The band gap across crystals of four elements: locating a target value

For 13 crystals of four elements, the band gap is computed candidate by candidate with rev-vdW-DF2 in CP2K until one reaches 1.33 eV within 0.10 eV. Structural relaxation was performed with r2SCAN before the property calculations.

The mean atomic mass of each candidate is known beforehand and listed below.

| candidate | mean atomic mass (u) |
|---|---|
| TiSn3Se2S6 (C2) | 63 |
| NaLiSn4Cl10 (I422) | 54 |
| Ta3Nb3As4C2 (P-3m1) | 95 |
| TiNb2AlC2 (P6_3/mmc) | 47 |
| HfMoCN (I-4m2) | 75 |
| TaNbCN (I-4m2) | 75 |
| Sr2AlBiO6 (Fm-3m) | 51 |
| Sc3Al2InN6 (C2) | 32 |
| CdCu2SnTe4 (P1) | 109 |
| Zr2Hf2CN2 (P2) | 83 |
| Hf2GeSnO8 (Cmmm) | 56 |
| LaHfNO2 (Pmma) | 73 |
| Cs2LiYCl6 (Fm-3m) | 57 |

Among crystals of four elements, previous calculations indicate that those with a higher mean atomic mass mostly have a smaller band gap, which is used to select the next candidate.

The first calculation, for TiSn3Se2S6, yields 0.16 eV. The last value lies below the target. Moving to a lower mean atomic mass, TiNb2AlC2 (47 u) is calculated, and 0.00 eV is obtained. TiNb2AlC2 departs from the assumed trend, so factors other than mean atomic mass also contribute. The search continues. Since the result lies below the target, we turn to a crystal with a lower mean atomic mass, namely Sc3Al2InN6 (32 u), which yields 1.28 eV. As this result lies within tolerance of the target value, this crystal is the one sought.